### A crystal of the required formation energy among crystals of space group C2/m that contain nitrogen

The target was a formation energy of -1.340 eV/atom, with a tolerance of 0.040 eV/atom, and the candidates were 14 crystals of space group C2/m that contain nitrogen. Each run used PBEsol in VASP and covered a single candidate.

Each candidate's mean nearest-neighbour distance had been calculated earlier. The values were as follows.

| candidate | mean nearest-neighbour distance (Å) |
|---|---|
| Zr2HfSn3N8 | 2.1182 |
| Y2Sc2InN5 | 2.2759 |
| HfNb3N4 | 2.2244 |
| V5SnN6 | 2.0152 |
| ScAl3Ga2N6 | 2.0365 |
| Hf3Ta2N5 | 2.2028 |
| Ti4Cr3N7 | 2.0451 |
| Ta2Nb3N5 | 2.1610 |
| ZrNb5N6 | 2.1733 |
| YSc2GaN4 | 2.2140 |
| ZnH8Br2N4 | 1.2977 |
| Y2ScAlN4 | 2.2409 |
| Sr2SiCN4 | 1.6996 |
| WMo3N4 | 2.1582 |

Among crystals of space group C2/m that contain nitrogen, earlier results showed that the formation energy was mostly lower where the mean nearest-neighbour distance was larger. The search followed this trend.

1. The first candidate was Y2Sc2InN5, whose formation energy came out as -1.514 eV/atom.
2. Since the value was below the target, the search moved to a smaller mean nearest-neighbour distance with Ta2Nb3N5, at 2.1610 Å, which gave -1.169 eV/atom.
3. From the last two results, a linear estimate gave a mean nearest-neighbour distance of about 2.2180 Å. Of those not yet calculated, YSc2GaN4 was nearest at 2.2140 Å. It gave -1.458 eV/atom.
4. The value lay below the target, so the search moved to a smaller mean nearest-neighbour distance. For ZrNb5N6, with 2.1733 Å, the calculation gave -1.339 eV/atom.

This crystal fell within the tolerance, so the search was complete after four runs.